## Search over biaxial strain in the (001) plane for a target density of Si7C (P-43m)

At which biaxial strain in the (001) plane does the density of Si7C (P-43m) reach 2.583 g/cm³, within 0.010 g/cm³? This is determined by calculations with r2SCAN in VASP 6.6.1. No settings other than -4.5, -3, -1.5 and 0 % can be run.

Starting at 0 %, a value of 2.508 g/cm³ is found.

Result so far: too low. It is known that stretching a crystal usually lowers its density. Accordingly, -3 % was run next and gave 2.608 g/cm³.

The runs at -3 % and 0 % lie on either side of the target, so -1.5 % is tried. 2.556 g/cm³ is obtained.

No setting meets the tolerance. The target of 2.583 g/cm³ lies between the results for -3 % and -1.5 %, which are neighbouring settings, but neither result is close enough. The closest is -3 %, with 2.608 g/cm³. A straight line between the two results reaches the target at about -2.3 %.